### Picking one of the crystals that contain palladium by its volume per atom

The task is to find a crystal with a volume per atom of 15.6 Å³ among 12 crystals that contain palladium. A result within 0.5 Å³ counts. We run PBEsol in VASP 6.6.1, one candidate at a time. Below is the known mean atomic mass of each candidate.

| candidate | structure | mean atomic mass (u) |
|---|---|---|
| Ag3Pd | P-6m2 | 107.51 |
| Pd4Mo | I4/m | 104.33 |
| PdW2B2 | Immm | 99.14 |
| Eu3In4Pd4 | I-43m | 121.89 |
| MnFe6Pd | P4/mmm | 62.05 |
| CoNi2PdB4 | Pm | 40.75 |
| ZnAl4Ag2Pd | Amm2 | 61.93 |
| EuCdCuPd | F-43m | 108.58 |
| YPd2B2C | I4/mmm | 55.90 |
| In2Pd | P4/mmm | 112.02 |
| FeCoNi3Pd3 | P-4m2 | 76.26 |
| Hg2PdPt3Te6 | P-3m1 | 154.87 |

For crystals that contain palladium, past results show a trend. When the mean atomic mass is higher, the volume per atom is mostly larger as well. We let this guide the search. The first candidate is PdW2B2. Its volume per atom comes out at 11.2 Å³. With the result below the target, the search moved to Eu3In4Pd4, whose mean atomic mass is higher at 121.89 u, and obtained 24.0 Å³. A linear estimate from the last two results points to a mean atomic mass near 106.96 u. The closest remaining candidate is Ag3Pd, with 107.51 u. Its result is 16.0 Å³. That is our crystal. In total we made three runs.